## Screening crystals of space group R3 that contain oxygen by band gap

Which of 14 crystals of space group R3 that contain oxygen has a band gap of 3.14 eV, within 0.20 eV? We calculate the band gap for one candidate at a time, with PBE in VASP 6.6.1. For each candidate, earlier calculations provide the formation energy. We list these values below.

```json
[
  {"candidate": "BaZrFe2O6", "formation energy (eV/atom)": -2.17},
  {"candidate": "Li2SnTeO6", "formation energy (eV/atom)": -1.57},
  {"candidate": "YSc2AlO6", "formation energy (eV/atom)": -3.33},
  {"candidate": "Na2NbBiO6", "formation energy (eV/atom)": -1.74},
  {"candidate": "NaTa2HO6", "formation energy (eV/atom)": -2.22},
  {"candidate": "Ag6WSiO8", "formation energy (eV/atom)": -1.07},
  {"candidate": "Sc3AlO6", "formation energy (eV/atom)": -3.36},
  {"candidate": "Ti2FeNiO6", "formation energy (eV/atom)": -2.15},
  {"candidate": "TiIn3O6", "formation energy (eV/atom)": -1.86},
  {"candidate": "CoNi2TeO6", "formation energy (eV/atom)": -0.83},
  {"candidate": "Mg2TiSnO6", "formation energy (eV/atom)": -2.51},
  {"candidate": "Ti2CoNiO6", "formation energy (eV/atom)": -2.10},
  {"candidate": "Sc2GeSnO6", "formation energy (eV/atom)": -2.37},
  {"candidate": "HfTiGaCuO6", "formation energy (eV/atom)": -2.36}
]
```

For crystals of space group R3 that contain oxygen, earlier results link the two properties: when the formation energy is higher, the band gap is mostly smaller. We choose candidates with this in mind.

Ti2CoNiO6 goes first. It gives 0.45 eV. The value falls short. We choose YSc2AlO6, whose formation energy of -3.33 eV/atom is lower. The calculation yields 4.36 eV. Too high. Mg2TiSnO6 has a higher formation energy, -2.51 eV/atom. Its result is 3.05 eV. This crystal meets the target. No further calculation is needed.